Which thickness of a film with (110) faces gives the wanted ionisation energy for GaAs (zinc blende)

The ionisation energy of GaAs (zinc blende) should come to 5.114 eV, within 0.006 eV. I searched for the thickness of a film with (110) faces that does this, using SCAN in GPAW. The structures were relaxed first, with PBEsol. These calculations used them as they were. Keep in mind that the settings are limited to 4, 8, 12.1 and 16.1 Å.

I began with a run at 12.1 Å. It came out at 5.128 eV.

That is too high. One run doesn't tell which way to go, so I ran a second one at 8 Å. It gave 5.176 eV.

That step made it worse. I tried 16.1 Å on the opposite side. The result was 5.112 eV.

This lies within the tolerance of the target. The search took three runs.